Target minimum direct gap: a search among crystals that contain sulfur

Candidates: 12 crystals that contain sulfur. Wanted: a minimum direct gap of 4.14 eV, tolerance 0.10 eV. The minimum direct gap is computed candidate by candidate with r2SCAN in VASP. Relaxation of the structures preceded these runs and used PBE. Known mean atomic mass of each candidate:

```
candidate	structure	mean atomic mass (u)
PtSnSe2S2	Imm2	89.3
Zn7Se5S2	R3m	65.5
PtSiS	P2_13	85.1
Ca4Al6SO12	I-43m	23.8
K2Al2SO3	R-3m	26.5
RuGeS	Pmn2_1	68.6
Be2HgS3	P6_3mc	52.5
Cd2SeS	P-4m2	84.0
CdS	wurtzite	72.2
Pb3TeSeS	P3m1	143.4
Pb4SeS3	R-3m	125.5
MnCdS2	I-42d	57.9
```

Among crystals that contain sulfur, a higher mean atomic mass mostly goes with a smaller minimum direct gap. This is known from earlier results. The search uses it to pick candidates.

Candidate 1 is Pb4SeS3. The calculated minimum direct gap is 0.75 eV.

Too low. So the next pick has a lower mean atomic mass. K2Al2SO3, with 26.5 u, gives 3.43 eV.

The result is below the target. Ca4Al6SO12 has a lower mean atomic mass (23.8 u) and is tried next. It gives 4.16 eV.

Target met by Ca4Al6SO12: 4.16 eV. Runs made: three runs.